The effective hole mass of 11 crystals that contain calcium is not yet known. One with 2.2 mₑ, within 0.1 mₑ, is wanted. They are calculated one at a time with PBE in VASP 6.6.1.

Earlier calculations give the band gap for each candidate. They are listed below.

| candidate | band gap (eV) |
|---|---|
| NaCaLaCl6 (P312) | 4.39 |
| Ca2PbBr6 (P-3m1) | 3.10 |
| CaGaGeH (P3m1) | 0.46 |
| CaPdBr6 (R-3) | 0.73 |
| CaSc2HfO6 (R3) | 4.45 |
| CaMn2O4 (Fddd) | 1.56 |
| CaZnO2 (P-6m2) | 0.73 |
| CaZnSe2 (P3m1) | 1.27 |
| CaMgGe (half-Heusler) | 0.71 |
| SrCaHf2O6 (Cmmm) | 3.67 |
| Na5SrCaP3 (I-4m2) | 0.65 |

The candidates are crystals that contain calcium. In earlier results for such crystals, a larger band gap mostly went with a larger effective hole mass. This rule guides the search. The search starts with NaCaLaCl6. The result is 1.7 mₑ. That is too low. The next candidate has a larger band gap. It is CaSc2HfO6, at 4.45 eV, and it gives 2.2 mₑ. This crystal meets the target of 2.2 mₑ. The search stops here.